In this exercise, the share of Ta replaced by Hf is varied until the lattice parameter c of Ta4WC5 (Immm) equals 16.16 Å within 0.02 Å. The values are calculated with PET-MAD-S 1.6 using UPET. The search is restricted to the settings at which runs can be performed, namely 0, 25, 50, 75 and 100 %.

The first run, at 50 %, gives 15.88 Å. This is too low. With a single run the direction is not yet known, so a second run is made at 25 %. It gives 15.78 Å.

The last step went in the wrong direction, so the next run is made on the other side, at 100 %. It gives 16.15 Å. This value is close enough to 16.16 Å, and the search is complete after three runs.

For reference, the table below lists every run described above, in the order in which it was made.

```
share replaced (%),c (Å)
50,15.88
25,15.78
100,16.15
```